To find which of 14 crystals that contain aluminium reaches a mean nearest-neighbour distance of 2.456 Å within 0.040 Å, calculations with BLYP in SIESTA 5.4.2 are made candidate by candidate.

Each candidate's mean atomic mass is known beforehand and appears in the table below.

```
candidate	structure	mean atomic mass (u)
TiAlCuIr	F-43m	82.7
AlB2PN2	P3m1	17.9
HfTiAlCuO6	R3	41.3
AlNi	CsCl type	42.8
AlCuF4	Cmmm	27.8
TiMn4Al8	I4/mmm	37.2
AlCo3	Immm	50.9
ScAl2GaN4	Pm	28.1
Al4AsP3	R3m	34.5
MgZrAlIr	F-43m	83.7
Ti2AlCuO6	R3	28.2
GaAl3N4	P-4m2	25.8
AlN	rock salt	20.5
TiAl3	Imm2	32.2
```

The choice is guided by earlier results for crystals that contain aluminium: in these, a higher mean atomic mass mostly comes with a larger mean nearest-neighbour distance. For AlN, the first candidate, the result is 2.062 Å. With the result below the target, HfTiAlCuO6 is chosen for its higher mean atomic mass of 41.3 u. It gives 1.947 Å. Contrary to the rule of thumb, HfTiAlCuO6 moved the result away from the target. The mean atomic mass therefore does not decide everything, and the search continues. Since the result is too low, the next candidate has a higher mean atomic mass. This is TiAlCuIr, at 82.7 u, and it gives 2.679 Å. With the result above the target, AlCo3 is chosen for its lower mean atomic mass of 50.9 u. It gives 2.490 Å. The crystal thus meets the target within the tolerance, and the search ended.